Screening crystals that contain tungsten for a wanted volume per atom

Which of these 8 crystals that contain tungsten has a volume per atom of 17.50 Å³, to within 0.20 Å³? We work through them one at a time with RPBE in VASP. For every candidate we already know the mean atomic mass. It is listed below.

| candidate | mean atomic mass (u) |
|---|---|
| NiPdIrWMo (Cm) | 127.42 |
| NiPdIrWMo (P-3m1) | 127.42 |
| WSi2 (I4/mmm) | 80.00 |
| WGe (rock salt) | 128.24 |
| WC (Cmmm) | 97.93 |
| AuW (zinc blende) | 190.41 |
| WC (WC type) | 97.93 |
| WSi2 (P6_222) | 80.00 |

To pick candidates we lean on earlier results for crystals that contain tungsten: those with a higher mean atomic mass mostly have a larger volume per atom. We begin with WC (Cmmm) and obtain 12.03 Å³. Too low. The next candidate is WGe, with a higher mean atomic mass of 128.24 u, and it gives 17.47 Å³. The result lies within the tolerance, so this crystal is the one we wanted.